I want to find the pressure at which InAu4Sb (F-43m) has a change in volume per atom of −5.6 %, within 0.2 %. For this I use PBEsol in VASP. The runs I have available cover 2, 4, 6 and 8 GPa and nothing in between.

To start, I take 2 GPa and get −1.6 %.

My first run used a setting at one end of the range, and the value came out too high. That leaves settings on one side only, so I try 6 GPa next, which gives −4.3 %.

Drawing a straight line through the last two results, I expect the target near 7.9 GPa. I take the closest available setting, 8 GPa, and get −5.5 %.

The result lies within the tolerance of the target, so I am done after three runs.